The aim is to find the strain along [001] under uniaxial stress at which TiV2W3N6 (Imm2) has a density of 11.26 g/cm³, within 0.02 g/cm³. The density is calculated with PBE in VASP. Calculations are available only at -3, -1.5, 0, +1.5 and +3 %.

We start at -3 %, which gives 11.45 g/cm³.

It is known that stretching a crystal usually lowers its density. With the value so far too high, the search moves to -1.5 %, which yields 11.35 g/cm³.

Drawing a straight line through the last two results gives about -0.1 % for the target. We use 0 %, the nearest available setting, and obtain 11.25 g/cm³.

This meets the target of 11.26 g/cm³ within the tolerance, and no further runs are needed.